The aim is the share of Ta replaced by Nb that brings the band gap of NaTaO3 (cubic perovskite) to 1.720 eV, within 0.040 eV. Calculations with PBE in VASP 6.6.1 answer this. Runs exist for 0, 33.3, 66.7 and 100 % and for no other setting.

The calculation at 100 % comes first and gives 1.638 eV.

With the first run at an end of the range and its value too low, the remaining candidates all lie on one side. 66.7 % comes next and yields 1.813 eV. The search ends without a match: 66.7 % and 100 % are adjacent settings whose results bracket 1.720 eV, but both lie outside the tolerance. 100 % comes closest, at 1.638 eV, and a straight line between the two results meets the target near 84 %.